Searching crystals of space group Pm for a chosen Debye temperature

Out of 14 crystals of space group Pm, which one comes to a Debye temperature of 492.21 K, within 10.00 K? We check the candidates one after another with PET-OMat-S in UPET 0.3.1. The mean atomic mass of every candidate is already known:

```
candidate    mean atomic mass (u)
Fe9NiPdPt                    71.9
Pd2Ru2Si3Ge                  71.5
Co3IrSi4                     60.2
Ni3Pd3SiGe2                  74.3
Ta5Nb3C2N2                  103.0
Co4CuIrWMo                   96.4
AlGaTl4Sb6                  137.1
Ti4Al4NiCu3                  45.7
TiPt7Si5Ge3                 110.7
CsK3Ag2Bi2                  110.5
Pd3Pt3Si2Ge                 114.8
Al3InP2N2                    35.7
Al6Sb3As2P                   59.0
NiPt3Si4                     94.5
```

Earlier results for crystals of space group Pm offer a useful guide: those with a higher mean atomic mass mostly have a lower Debye temperature. We start with NiPt3Si4, which comes out at 333.03 K. Since the value falls short, we look for a lower mean atomic mass and choose Al6Sb3As2P, with 59.0 u. Its result is 331.43 K. The result for Al6Sb3As2P moved away from the target, against the rule of thumb, so the mean atomic mass is not all that counts. The search goes on. Since the value falls short, we look for a lower mean atomic mass and choose Al3InP2N2, with 35.7 u. Its result is 512.83 K. On a straight line through the last two results, the target falls at a mean atomic mass of about 38.3 u. So we try Ti4Al4NiCu3, the closest one left at 45.7 u, and get 499.99 K. So this is the crystal we set out to find, and it took four runs to get there.